Determination of the biaxial strain in the (0001) plane at which GaIn3Se4 (P3m1) attains a target in-plane stress

The biaxial strain in the (0001) plane at which the in-plane stress of GaIn3Se4 (P3m1) reaches 0.72 GPa, within 0.20 GPa, was sought by calculations at the PBE+D3(BJ) level with GPAW 26.7.0. Only the settings -2, -1, +1 and +2 % can be used for the runs.

The search was started at -2 %. The result was -1.82 GPa.
A value that is too low has been obtained up to this point. Since more stretching needs more tensile stress, the setting +1 % is selected next, and the result is 0.80 GPa.
This lies within the tolerance, and the search is ended.